### Finding the biaxial strain in the (001) plane that gives SiGe (Pmm2) a chosen minimum direct gap

Calculations with PBE, run in VASP, can tell us at which biaxial strain in the (001) plane the minimum direct gap of SiGe (Pmm2) comes to 0.509 eV, within a tolerance of 0.020 eV. Only the following settings can be computed: 0, +0.8, +1.6 and +2.4 %.

Starting at 0 %, the calculation returns 0.682 eV. The first run already used a setting at one end of the available range, and its result came out too high. That leaves only settings on one side to try, so the next run uses +0.8 %. It gives 0.577 eV. The last two points, joined by a straight line, suggest about +1.32 %. So the next run is at +1.6 %, the nearest setting, with a result of 0.470 eV. The target of 0.509 eV falls in the gap between two neighbouring settings, +0.8 % and +1.6 %. Both results stay outside the tolerance, so no setting qualifies. The best available is +1.6 %, giving 0.470 eV, while a straight-line estimate between the two points to about +1.31 %.